The task is to find, among 11 crystals of space group Cm, one whose mean nearest-neighbour distance equals 2.0508 Å within 0.0300 Å. Each candidate is calculated in turn with VASP at the PBEsol level. For each candidate, the mean atomic mass is available in advance, as shown below.

```
candidate,mean atomic mass (u)
BaZr2PbO6,62.3
Al7As2P3N2,32.8
Cu6SeO5,45.0
LiCu2Ag2Cl5,52.7
Cd4Se3S,89.8
Ga4In2AsP5,61.5
FeNiB2,34.0
Hg4Pb4SeS7,120.9
MnCo2NiB2,42.2
Al2B3P4N,22.4
Al5GaP3N3,28.3
```

Earlier results for crystals of space group Cm show that a higher mean atomic mass mostly goes with a larger mean nearest-neighbour distance. This is used to guide the choice of candidates. The search is begun with Al7As2P3N2, for which 2.1725 Å is obtained. As the value lies above the target, Al2B3P4N is selected, having a lower mean atomic mass of 22.4 u. It gives 1.8557 Å. A straight line through the last two results puts the target at a mean atomic mass of about 28.8 u. Of the candidates left, Al5GaP3N3 comes nearest, at 28.3 u. It gives 2.0557 Å. The search is ended here, since this crystal is the one sought. It was found after three runs.